The task is to find, among 12 films with (100) faces that contain oxygen, one whose ionisation energy is 8.0 eV within 0.1 eV. Calculations use PBE in GPAW, one crystal at a time. Structural relaxation used a different method, PBEsol.

The table lists the band gap of every candidate, taken from earlier calculations.

```
candidate,crystal structure,film,band gap (eV)
SiO2(100),P4_12_12,10.1 Å,2.373
ZrSiO4(100),I-4m2,3.7 Å,3.781
TiWO4(100),Imm2,8.0 Å,0.254
AlPO4(100),I-4,10.1 Å,3.908
Li2GeO3(100),Cmc2_1,14.4 Å,3.814
Ta3P3S2O13(100),–,"10 Å, S at the surface",1.309
ZrHfO4(100),P2_1,15.1 Å,3.386
HfO2(100),P4_2/nmc,14.2 Å,3.791
Y2Si3N4O3(100),P-42_1m,7.6 Å,1.411
Mg2SnO4(100),Pbam,7.8 Å,1.796
Ta2O5(100),Pmmn,3.8 Å,2.791
TaPO5(100),–,"10 Å, O at the surface",2.325
```

Guide for films with (100) faces that contain oxygen, from earlier results: a larger band gap mostly comes with a higher ionisation energy.

1. First: Y2Si3N4O3(100), with an ionisation energy of 4.4 eV.
2. That is too low, so a crystal with a larger band gap is next: AlPO4(100), at 3.908 eV. It gives 8.0 eV.

The match to 8.0 eV identifies this crystal as the one sought. Two runs were made in all.